A search by band gap among crystals of three elements

The task: among 12 crystals of three elements, find a crystal with a band gap of 6.055 eV, within 0.200 eV. ABINIT 10.8.3 with revPBE calculates one candidate after another. PBE+D3(BJ) provides the relaxed crystal structures that these calculations start from.

Each candidate comes with a known mean atomic mass, as listed below:

```
candidate       mean atomic mass (u)
AlHO2 (Pmn2_1)                    15
KNbCl6 (F-43m)                    43
BiSCl (Pnma)                      92
WMoS4 (Pm)                        68
AlHO2 (Pnnm)                      15
KNbCl6 (I-4m2)                    43
AlHO2 (Pnma)                      15
AlHO2 (Pmmn)                      15
TaMoS4 (P-6m2)                    68
BiSeCl (Pnma)                    108
KNbCl6 (P2_1)                     43
AlHO2 (Cmc2_1)                    15
```

To choose among the candidates, the search uses what earlier results show for crystals of three elements, namely that a higher mean atomic mass mostly comes with a smaller band gap.

Starting with KNbCl6 (I-4m2), we find a band gap of 2.097 eV. Since the value is too low, we choose AlHO2 (Pmn2_1), with a lower mean atomic mass of 15 u. The calculation gives 6.097 eV. This crystal is therefore the one the search looks for.